At what pressure does the Fermi velocity of TiWC (P3m1) come to 2.24 ×10⁵ m/s, within 0.01 ×10⁵ m/s? I answered this with PBEsol calculations in Elk. Because the available runs cover just 0, 2.5, 5 and 10 GPa, the question can only be answered to the resolution of these settings.

A first run was made at 0 GPa, and the result is 2.19 ×10⁵ m/s. The first run used the setting at one end of the available range, and the value it gave was too low. This meant that only the settings on one side of it were left to try, so the next run used 2.5 GPa, which gave 2.21 ×10⁵ m/s. A straight line through the last two runs reaches the target at about 6.3 GPa. The nearest available setting is 5 GPa, which gives 2.24 ×10⁵ m/s. This is close enough to 2.24 ×10⁵ m/s to meet the tolerance, and so the search ended.

The table below lists all of the runs described above, in the order in which they were carried out.

| pressure (GPa) | mean Fermi velocity (×10⁵ m/s) |
|---|---|
| 0 | 2.19 |
| 2.5 | 2.21 |
| 5 | 2.24 |